Using r2SCAN in VASP 6.6.1, we calculate the band gap of 12 crystals of space group P-42_1m one by one until one reaches 1.809 eV within 0.200 eV.

The table lists the mean nearest-neighbour distance of each candidate as obtained in earlier calculations.

| candidate | mean nearest-neighbour distance (Å) |
|---|---|
| HfTiO4 | 1.98 |
| IrRuO4 | 1.95 |
| Li2GePbS4 | 2.42 |
| WO3 | 1.80 |
| AgInTe2 | 2.88 |
| NaSn5 | 2.91 |
| TaWO4 | 2.00 |
| BaTeS2 | 2.66 |
| Ba2MgGe2O7 | 1.92 |
| ZrHfO4 | 2.08 |
| SnSiO4 | 1.83 |
| BaS3 | 2.36 |

Earlier results show that for crystals of space group P-42_1m the mean nearest-neighbour distance and the band gap mostly move in opposite directions: a larger mean nearest-neighbour distance, a smaller band gap. The choice follows this rule.

The first candidate is Ba2MgGe2O7, with a band gap of 4.351 eV. The result is above the target, so the next candidate has a larger mean nearest-neighbour distance. Li2GePbS4, at 2.42 Å, gives 0.000 eV. A straight line through the last two results meets the target at a mean nearest-neighbour distance of about 2.21 Å, so we calculate ZrHfO4, the nearest remaining at 2.08 Å, and get 4.306 eV. A straight line through the last two results puts the target at a mean nearest-neighbour distance of about 2.28 Å. Of the remaining candidates, BaS3 comes nearest (2.36 Å) and gives 1.824 eV. That matches the target of 1.809 eV, so this crystal is the one sought. The search ends after four runs.